## A target elastic constant C44 among crystals with the wurtzite structure

One at a time, 10 crystals with the wurtzite structure are calculated with PBE+D3(BJ) in GPAW until one gives an elastic constant C44 of 338 GPa within 1 GPa. The table below lists the volume per atom of each candidate, known from earlier calculations.

```
candidate  volume per atom (Å³)
CdS                      24.950
CuBr                     22.460
CuCl                     19.183
ZnSe                     22.573
CuI                      27.031
ZnO                      12.068
CdTe                     34.265
CdSe                     28.406
BN                        5.875
CuH                       7.737
```

Guided by earlier results for crystals with the wurtzite structure, in which a larger volume per atom mostly accompanies a lower elastic constant C44, the search picks candidates accordingly. The first candidate, CuCl, gives an elastic constant C44 of 8 GPa. Next is BN, whose volume per atom of 5.875 Å³ is smaller. Its result is 338 GPa. Matching the target of 338 GPa, this crystal is the one sought, found after two runs.